**Determination of the pressure that gives Ti2TaVSi4 (Pmm2) a specified volume per atom**

This memo describes a search for the pressure at which Ti2TaVSi4 (Pmm2) has a volume per atom of 13.980 Å³, with a tolerance of 0.070 Å³. The calculations use optB88-vdW in CP2K. Calculations are available only at the following settings: 0, 4, 8, 12 and 16 GPa.

The first run, at 16 GPa, gives 13.408 Å³. At this stage the result is too low. It is known that pressure lowers the volume per atom. The search therefore moves to 8 GPa, where the value is 14.002 Å³. This meets the tolerance, and the search is complete after two runs. By interpolation between the runs, a value of exactly 13.980 Å³ corresponds to about 8.30 GPa.